Which of 11 crystals of space group Cc has a Young's modulus of 75 GPa, within 3 GPa? We calculated the Young's modulus one candidate at a time with MACE-MPA-0+D3(BJ) in MACE. The formation energy of every candidate is available from earlier calculations and is collected here.

| candidate | formation energy (eV/atom) |
|---|---|
| InCuSeS | -0.4756 |
| In3SbP2 | -0.1219 |
| ZrSiN2O | -1.7975 |
| BaBrClO6 | -1.0488 |
| NbCuO3 | -1.9397 |
| Al3AsP2 | -0.5333 |
| ZnSnAsP | -0.1618 |
| TiGeN2O | -1.2237 |
| HfSiN2O | -1.9252 |
| MgZnSiGeO6 | -2.4031 |
| GaP3O9 | -2.3041 |

The choice is guided by earlier results for crystals of space group Cc, in which a higher formation energy mostly came with a lower Young's modulus.

The search began with MgZnSiGeO6, with a result of 109 GPa. The value is above the target, and the next candidate therefore has a higher formation energy. For TiGeN2O, with -1.2237 eV/atom, the result is 74 GPa. That is close enough to the target, 75 GPa, and the search ends with this crystal after two runs.